Among 9 crystals with the Heusler structure, one with a lattice parameter a of 5.931 Å (tolerance 0.030 Å) is sought. Each candidate is calculated in turn with PBE in GPAW 26.7.0.

Each candidate's mean atomic mass is known beforehand and given below.

```
candidate  mean atomic mass (u)
VCo2Ge                     60.4
ScGa2Au                    95.3
NbMn2Al                    57.4
Ta2RuRe                   162.3
LuInAg2                   126.4
CuRh2Sn                    97.0
BePt2Ge                   118.0
VCo2Sn                     71.9
VCo2Si                     49.2
```

Guide: for crystals with the Heusler structure, earlier results show a larger lattice parameter a mostly where the mean atomic mass is higher.

First: VCo2Si, giving 5.683 Å. Too low. Next is VCo2Sn, whose mean atomic mass is higher (71.9 u). Result: 6.020 Å. Linear estimate from the last two results: mean atomic mass about 65.9 u. Closest remaining: VCo2Ge at 60.4 u, result 5.779 Å. After three runs, the search ends without a match for 5.931 Å. By the results and the guiding rule, the mean atomic mass should fall between 60.4 u and 71.9 u. No untried candidate has a mean atomic mass there. The nearest result was that of VCo2Sn, at 6.020 Å.